# Looking through crystals that contain tantalum for a suitable density of states near the Fermi level

The task is to find which of 12 crystals that contain tantalum comes to a density of states near the Fermi level of 0.59 states/eV per atom, allowing 0.03 states/eV per atom. The candidates are calculated with MS-PBEl in VASP 6.6.1, one at a time. Before these calculations, the crystal structures were relaxed with r2SCAN, which is another method.

For every candidate, the mean atomic mass is already available, as shown below.

```json
[
  {"candidate": "TaWMo2P4 (Pmm2)", "mean atomic mass (u)": 85.1},
  {"candidate": "TaSn2 (I4/mcm)", "mean atomic mass (u)": 139.5},
  {"candidate": "TaSi3C4 (P3m1)", "mean atomic mass (u)": 39.2},
  {"candidate": "TaWMoP3 (R3)", "mean atomic mass (u)": 92.3},
  {"candidate": "Ti2TaWSi4 (Pmm2)", "mean atomic mass (u)": 71.6},
  {"candidate": "TaWMoAs3 (R3)", "mean atomic mass (u)": 114.3},
  {"candidate": "Ta5W (Cmmm)", "mean atomic mass (u)": 181.4},
  {"candidate": "TaWMoN3 (R3)", "mean atomic mass (u)": 83.8},
  {"candidate": "Zr2TaGe2 (P4/mbm)", "mean atomic mass (u)": 101.7},
  {"candidate": "Ta6AlNi (Pm-3)", "mean atomic mass (u)": 146.4},
  {"candidate": "Ta5Mo (Cmmm)", "mean atomic mass (u)": 166.8},
  {"candidate": "TaWMo2As4 (Pmm2)", "mean atomic mass (u)": 107.0}
]
```

For crystals that contain tantalum, previous calculations suggest that a higher mean atomic mass usually goes together with a higher density of states near the Fermi level. The search made use of this trend.

Starting with Ta5Mo, the density of states near the Fermi level comes out as 1.12 states/eV per atom. Since the result is above the target, a crystal with a lower mean atomic mass is chosen next. This is TaWMo2As4, whose mean atomic mass is 107.0 u, and it gives 0.50 states/eV per atom. A linear estimate points to a mean atomic mass of about 115.7 u. Among the remaining crystals, TaWMoAs3 is closest (114.3 u). For it, 0.57 states/eV per atom is found. This is within the tolerance of the target, so this crystal is the one that was looked for.